Search among crystals of space group P4/mmm that contain silver for a specified transverse speed of sound

The aim is to identify which of 13 crystals of space group P4/mmm that contain silver has a transverse speed of sound of 2.118 km/s, within 0.050 km/s. The transverse speed of sound is calculated for one candidate at a time with MACE-MPA-0 in MACE. The volume per atom of each candidate is known from earlier calculations and is listed below.

```
candidate,volume per atom (Å³)
LiAgO,12.3
MnAl2Ag,14.7
In2Ag3Sn,21.7
Mn2NiAg,14.6
Co2AgW,13.4
CuAgPt2,15.3
AgPd,16.7
AlCo2Ag,13.2
InAg6Sn,19.3
InNi2Ag,14.8
Ti2ZnAg,16.5
AgAu,18.0
KTa2AgO6,13.0
```

In earlier results for crystals of space group P4/mmm that contain silver, the volume per atom and the transverse speed of sound mostly move in opposite directions: a larger volume per atom goes with a lower transverse speed of sound. This trend is used in selecting the next candidate.

A first calculation for LiAgO gave a transverse speed of sound of 2.702 km/s. Since the value was above the target, Mn2NiAg was tried next, with a larger volume per atom of 14.6 Å³. The result was 2.436 km/s. A linear estimate from the last two points places the target near a volume per atom of 17.3 Å³. The closest remaining candidate is AgPd, at 16.7 Å³, which yielded 1.863 km/s. A straight line through the last two results put the target at a volume per atom of about 15.8 Å³. Of the remaining candidates, CuAgPt2 came nearest (15.3 Å³) and gave 1.807 km/s. The result for CuAgPt2 moved away from the target, contrary to the rule of thumb, so the volume per atom is evidently not the only factor. The search continues. Being below the target, the result points to a smaller volume per atom. For MnAl2Ag (volume per atom 14.7 Å³), the calculation gave 2.704 km/s. Joining the last two results by a straight line, the target corresponds to a volume per atom of approximately 15.1 Å³. The calculation for InNi2Ag, the nearest remaining candidate at 14.8 Å³, gave 2.114 km/s. The target of 2.118 km/s is thereby met within the tolerance, and this crystal is identified as the one sought.